We are given 9 crystals that contain lutetium and need one with an effective electron mass of 0.814 mₑ, to within 0.007 mₑ. Candidates are calculated one by one using r2SCAN+rVV10 in VASP.

The band gap of each candidate is known from earlier calculations and is listed in the table below.

| candidate | structure | band gap (eV) |
|---|---|---|
| LaLuAl2O6 | P-3m1 | 3.90 |
| LiLuRhSb | F-43m | 0.81 |
| LaLuAl2O6 | P4/mmm | 3.72 |
| LuYGaN3 | Imm2 | 1.53 |
| Lu2Ge2O5 | P-3m1 | 0.73 |
| Lu2MgO4 | I4/mmm | 3.87 |
| LaLuAl2O6 | Imm2 | 4.92 |
| LuHS | P4/nmm | 0.66 |
| LuMgNO | P4/mmm | 1.27 |

Among crystals that contain lutetium, earlier results show that the effective electron mass is mostly larger where the band gap is larger. This rule guides the search.

1. The first candidate is LiLuRhSb, whose effective electron mass comes out as 0.332 mₑ.
2. Too low, then. Next is LaLuAl2O6 (Imm2), whose band gap of 4.92 eV is larger, and it yields 0.814 mₑ.

This is the crystal we were looking for, so the search ends.